PET-OMAD-S calculations in UPET, one candidate at a time, are used to find which of 11 crystals that contain lead reaches a formation energy of -0.71 eV/atom within 0.07 eV/atom. Previously calculated mean nearest-neighbour distances of the candidates are given below.

```
candidate,mean nearest-neighbour distance (Å)
Zn4SiPb3As8 (C2),2.4533
ZnSnPbS3 (I4mm),2.4583
CaPb3Te4 (Pm-3m),3.2080
Ti2CdPb (Pmmm),2.9515
Ge4Sn2Pb3C (Imm2),2.5772
LaScPb (I4/mmm),3.1675
GePb4C3 (Amm2),2.3494
SnPb4S5 (I4/mmm),2.9080
GePb6C5 (Pmm2),2.3212
GePbSeS (Pmn2_1),2.6928
SiGe2Pb (P-4m2),2.5084
```

Among crystals that contain lead, a larger mean nearest-neighbour distance has mostly gone with a lower formation energy in earlier results, and this guides the search.

First, Zn4SiPb3As8 is calculated: 0.00 eV/atom. The value is too high. GePbSeS, with a larger mean nearest-neighbour distance (2.6928 Å), gives -0.38 eV/atom. Joining the last two results by a straight line gives a mean nearest-neighbour distance of about 2.9008 Å for the target. SnPb4S5, with 2.9080 Å, is nearest and gives -0.53 eV/atom. From a straight line through the last two points, the target lies at a mean nearest-neighbour distance near 3.1662 Å. We calculate LaScPb (3.1675 Å) and obtain -0.49 eV/atom. Contrary to the rule of thumb, LaScPb moved the result away from the target. The mean nearest-neighbour distance alone does not decide, and the search goes on. Since the value lies above the target, we turn to CaPb3Te4, whose mean nearest-neighbour distance is larger at 3.2080 Å. It gives -0.69 eV/atom. This is the crystal sought, found after five runs.